AuSbS2 (C2/m): adjusting pressure to reach a given density

We looked for the pressure that brings the density of AuSbS2 (C2/m) to 7.238 g/cm³ (tolerance 0.020 g/cm³), calculating with PBE in GPAW. The settings open to us are limited to 0, 0.5, 1 and 1.5 GPa.

At 0.5 GPa the result is 7.291 g/cm³.

So far the result is too high, and pressure raises the density. That points to 0 GPa, which gives 7.205 g/cm³.

No setting meets the tolerance. The target of 7.238 g/cm³ lies between the results for the neighbouring settings 0 GPa and 0.5 GPa, but neither is close enough. The closer is 0 GPa, at 7.205 g/cm³. A straight line between the two results reaches the target at about 0.19 GPa.